### Mean nearest-neighbour distance of Nb2AsP (Imm2) as a function of strain along [100] under uniaxial stress

At what strain along [100] under uniaxial stress does the mean nearest-neighbour distance of Nb2AsP (Imm2) reach 2.564 Å, within 0.001 Å? Calculations with PBE in the unnamed code answer this. The choice of settings is fixed. Calculations can be done at -1, -0.5, 0, +0.5 and +1 %, and at no other values.

The search begins at 0 %, with a result of 2.567 Å. Here the result is too high. It is known that stretching a crystal usually moves its atoms apart. Following this, we try -1 %. It yields 2.562 Å. The linear estimate from the last two runs is -0.60 %. Nearest to that is -0.5 %, which gives 2.564 Å. That is close enough to 2.564 Å. The search stops after three runs.